Among 15 crystals of four elements, one is sought whose band gap equals 5.33 eV to within 0.20 eV. Calculations with HSE06@PBE in GPAW 26.7.0 are made for a single candidate at a time. Structural relaxation was carried out separately, with PBEsol, before the present calculations were run.

Each candidate's mean atomic mass is known beforehand and is given in the table below.

| candidate | mean atomic mass (u) |
|---|---|
| Zn2HgTe2Se (Imm2) | 110.92 |
| Al2GeSnO6 (R3) | 34.13 |
| BaSrCd4As4 (C2/m) | 97.43 |
| BeCdNCl (P3m1) | 42.72 |
| Ta2AgBiO7 (P4/mmm) | 71.89 |
| Mg3Al2Si3N8 (Pm) | 20.20 |
| Sr2H2BrCl (P4mm) | 48.77 |
| Al2GaAs2P (Imm2) | 50.75 |
| Hf2SiGe3N8 (R-3m) | 51.07 |
| Li3AgH4F8 (R-3m) | 17.79 |
| NaLaMoO5 (P4/nmm) | 42.23 |
| AlGaIn2O6 (Pm) | 42.23 |
| Mg6Cd2Se3S5 (P3m1) | 47.99 |
| Zn3CdSO3 (Pm) | 48.58 |
| AlGa3AsP3 (Cm) | 50.50 |

Earlier results for crystals of four elements show that those with a higher mean atomic mass mostly have a smaller band gap, and this guides the choice of candidates.

The first candidate is AlGa3AsP3, whose band gap comes out at 2.08 eV. The result lies below the target. The next choice, Li3AgH4F8, has a lower mean atomic mass of 17.79 u and gives 5.26 eV. The result is within tolerance of the target, which identifies this as the crystal sought.